We look for the thickness of a film with (11-20) faces that brings the surface energy of Zn2CdO3 (P3m1) to 0.731 J/m², within 0.004 J/m², using PBE calculations in GPAW 26.7.0. We can compute the crystal only at 5.1, 6.7, 8.4 and 10.1 Å.

At 8.4 Å, the calculation returns 0.663 J/m².

We are below the target but cannot yet tell which way to move, so the next run uses 5.1 Å and returns 0.731 J/m².

This result lies close enough to the target of 0.731 J/m², and the search ends after two runs.